In search of the right biaxial strain in the (001) plane: the maximum zone-centre phonon frequency without LO shift of BaSi2 (P4_332)

Using PBEsol in Quantum ESPRESSO, I looked for the biaxial strain in the (001) plane at which the maximum zone-centre phonon frequency without LO shift of BaSi2 (P4_332) equals 362.5 cm⁻¹ to within 0.9 cm⁻¹. The settings available to me were limited to -1.5, -0.75, 0, +0.75 and +1.5 %.

I began with 0 %, which gives 367.6 cm⁻¹. Since the value is too high and one run cannot show the direction, I added a run at +0.75 %. It gives 364.9 cm⁻¹. The linear estimate from the last two runs is about +1.42 %. The nearest setting I can use is +1.5 %, which gives 362.2 cm⁻¹. That is close enough to the target of 362.5 cm⁻¹, so the search ends after three runs.